Picking a crystal by effective hole mass among crystals of two elements

Among 9 crystals of two elements, I looked for one with an effective hole mass of 0.30 mₑ, give or take 0.04 mₑ. Each candidate was calculated separately with rSCAN in VASP.

For each candidate, the minimum direct gap is already available from earlier calculations:

```
candidate    structure  minimum direct gap (eV)
PbCl2         fluorite                      4.5
SrCl2         fluorite                      6.0
OsAs2             Pnnm                      1.1
AlP        zinc blende                      3.9
SiSn       zinc blende                      1.0
BaSe         rock salt                      2.6
BAs           wurtzite                      2.4
GaAs          wurtzite                      0.9
AlAs          wurtzite                      2.3
```

Looking at earlier results for crystals of two elements, those with a larger minimum direct gap tend to have a larger effective hole mass. I used that to pick candidates.

First up: SiSn, with an effective hole mass of 0.11 mₑ.

Too low means going to a larger minimum direct gap. For AlAs (minimum direct gap 2.3 eV) the result is 0.32 mₑ.

It's within the tolerance, so this is the one. Total: two runs.